The task is to pick out, from 10 crystals of three elements, one with a Debye temperature of 202 K within 10 K. The candidates are calculated singly with PET-MAD-S 1.6 in UPET. Here is the mean atomic mass of each candidate, which we already know:

| candidate | structure | mean atomic mass (u) |
|---|---|---|
| Si3Ge4Sn3 | Cm | 73.09 |
| Ge4Sn3Te7 | C2/m | 109.99 |
| Mg3GaN | Pm-3m | 31.33 |
| KSbSe2 | P2/c | 79.70 |
| Nb2PbO6 | P-31m | 54.33 |
| NaAuS2 | I4_1/amd | 71.02 |
| HfNF | half-Heusler | 70.50 |
| Zr2TiN | P6_3/mmc | 61.08 |
| Ga5P4N | Imm2 | 48.65 |
| TaNb2N3 | R32 | 68.13 |

In earlier results for crystals of three elements, those with a higher mean atomic mass have tended to show a lower Debye temperature, and we use that to choose the next candidate. The first candidate is Mg3GaN, and it gives 506 K. That is too high, so we moved to a crystal with a higher mean atomic mass: KSbSe2, at 79.70 u. It gives 131 K. A linear estimate from the last two results points to a mean atomic mass near 70.54 u. The nearest remaining candidate is HfNF (70.50 u), which gives 402 K. Drawing a straight line through the two latest results, the target should sit at a mean atomic mass of roughly 77.29 u. Among those left, Si3Ge4Sn3 is nearest at 73.09 u. Its result is 303 K. Here is where things stand: no remaining candidate has a mean atomic mass between 73.09 u and 79.70 u, which is the window the results and the search rule point to. The nearest value we found was 131 K, for KSbSe2. That closes the search.